We look for the biaxial strain in the (010) plane at which Al3GaCd2S8 (C2) has a volume per atom of 23.15 Å³, within 0.03 Å³. All runs use r2SCAN in VASP 6.6.1. The available settings are limited to 0, +1.5, +3 and +4.5 %.

The first result, at 0 %, is 22.71 Å³. The value so far is too low. Since stretching a crystal usually gives it more volume, the next run used +3 %, which gave 23.15 Å³. That lies within tolerance of the target of 23.15 Å³. The search ends after two runs.